**Finding the pressure that gives ZrO2 (fluorite) a chosen density**

The question here is which pressure gives ZrO2 (fluorite) a density of 6.36 g/cm³, to within 0.01 g/cm³. Calculations with rigid-ion Morse, run in LAMMPS 22 Jul 2025, are used to answer it. Calculations are available only at the following settings: 0, 3, 6 and 9 GPa.

Starting at 0 GPa, the result is 6.20 g/cm³. So far the result is too low. It is known that pressure raises the density. The search therefore continues with 3 GPa, and the calculation returns 6.26 g/cm³. From the last two results a linear estimate of 8.0 GPa follows. The nearest available setting to this is 9 GPa, which gives 6.37 g/cm³. That is within the tolerance, and no further run is needed.

The table below lists all runs described above, in the order in which they were carried out.

| pressure (GPa) | density (g/cm³) |
|---|---|
| 0 | 6.20 |
| 3 | 6.26 |
| 9 | 6.37 |